The question is which of 8 crystals that contain hafnium has a density of 11.41 g/cm³, within 0.20 g/cm³. I calculated candidates one at a time using PBE in the unnamed code. For each candidate the mean atomic mass is already known and given here.

| candidate | mean atomic mass (u) |
|---|---|
| Hf5S3 (Pm-3m) | 123.58 |
| Hf2NbN2 (P-6m2) | 95.58 |
| Hf4Br (P4/mmm) | 158.77 |
| HfBe2Si2 (P4/mmm) | 50.54 |
| CaHfO (P4/mmm) | 78.19 |
| Hf2AlN3 (P3m1) | 71.00 |
| Hf4Si (P4/nbm) | 148.41 |
| Hf2W (P6/mmm) | 180.27 |

I chose the next candidate using a trend from earlier results for crystals that contain hafnium: where the mean atomic mass is higher, the density is mostly higher as well.

The search starts at Hf2NbN2, whose density is 7.59 g/cm³. Below the target, so I went to a higher mean atomic mass. Hf4Si (148.41 u) gives 11.42 g/cm³. This is the crystal I was looking for, so the search ends here.